Matching a wanted band gap within crystals that contain lithium

This search looks among 10 crystals that contain lithium for one whose band gap is 8.08 eV within 0.10 eV, calculating candidates one by one with HSE06 in VASP 6.6.1. All structures had previously been relaxed with r2SCAN, a different method from the one used for the properties.

The candidates and their known mean atomic mass are listed below.

```
candidate,mean atomic mass (u)
LiZnAs (half-Heusler),49.08
LiAlO2 (I4_1/amd),16.48
LiMg2InS4 (I-42m),37.33
LiGaMo2O8 (P-1),33.05
Li2LaYCu4P4 (P-3m1),51.65
LiGaO2 (P6_3/mmc),27.17
LiZnN (half-Heusler),28.78
Na3LiO2 (Pn-3m),17.98
LiBeSb (P6_3mc),45.90
LiTaCu2S4 (P-42m),55.40
```

Previous results for crystals that contain lithium suggest that their band gap mostly falls as the mean atomic mass rises, being smaller where the mean atomic mass is higher. This relation guided which candidates were tried. For the first candidate, LiGaMo2O8, the calculation gives 5.03 eV. Since the result lies below the target, we turn to a crystal with a lower mean atomic mass, namely Na3LiO2 (17.98 u), which yields 4.00 eV. Against the rule of thumb, the step to Na3LiO2 moved the result away from the target. The mean atomic mass is therefore not all that matters, and we carry on. With the result too low, the search moves to LiAlO2, whose mean atomic mass of 16.48 u is lower, and obtains 8.14 eV. The search thus ends with this crystal as the one that was sought.